The question for LiZnN (half-Heusler) is which biaxial strain in the (111) plane gives an isotopically pure lattice thermal conductivity at 300 K of 10.86 W/(m K) within 0.40 W/(m K). Runs with PBEsol in VASP 6.6.1 settle it. We can run the calculation at -1.5, 0, +1.5 and +3 %, but not at any other setting.

A first run at 0 % yields 18.03 W/(m K).

The first value is too high, and one point gives no direction. The run at -1.5 % returns 19.25 W/(m K).

The last step went the wrong way, so the next run is at +1.5 %, on the other side. It gives 14.49 W/(m K).

A straight line through the last two runs reaches the target at about +3.8 %. The nearest available setting is +3 %, which gives 11.04 W/(m K).

The result is close enough to 10.86 W/(m K), and no further runs are needed.